At which biaxial strain in the (111) plane does the density of CdS (zinc blende) reach 4.73 g/cm³? We allow a tolerance of 0.01 g/cm³ and find the answer with PBEsol calculations in Quantum ESPRESSO. We cannot choose any setting we like here. The only ones we can run are -1, 0, +1 and +2 %.

The search starts at 0 %, where the result is 4.83 g/cm³. Let us use what we know from physics. The current value is too high, and stretching a crystal usually lowers its density. That points us toward +2 %, and the calculation gives 4.73 g/cm³. We have reached 4.73 g/cm³ within the tolerance, and the search ends here.